Screening of crystals of space group Cm by shear modulus

Target for this search: a shear modulus of 56 GPa, within 4 GPa, among 10 crystals of space group Cm. The candidates are calculated one by one with PET-OMat-S in UPET. The volume per atom of each candidate is known from earlier calculations and is listed below.

| candidate | volume per atom (Å³) |
|---|---|
| Ni3RhRu | 12.0 |
| Ni5Pd3Si8 | 13.3 |
| In4AuSb5 | 35.1 |
| B2PN | 9.0 |
| AlGa4InP6 | 21.7 |
| Sn4Te2SeS5 | 27.4 |
| Li4VInO6 | 12.1 |
| BiSbTe2Se | 34.5 |
| Y3Al5N8 | 13.3 |
| AlGa3In2Sb5As | 31.1 |

For crystals of space group Cm, previous results indicate that the shear modulus is mostly lower when the volume per atom is larger. This is used to order the candidates.

1. The first calculation, for Ni3RhRu, yielded 103 GPa.
2. The result exceeds the target. The next candidate is therefore AlGa4InP6, whose volume per atom is larger at 21.7 Å³. Its result was 44 GPa.
3. Too low. Following the rule of thumb, Ni5Pd3Si8 was chosen next for its smaller volume per atom of 13.3 Å³, and it gave 58 GPa.

The result matches the target of 56 GPa, so this is the crystal that was looked for. The search took three runs.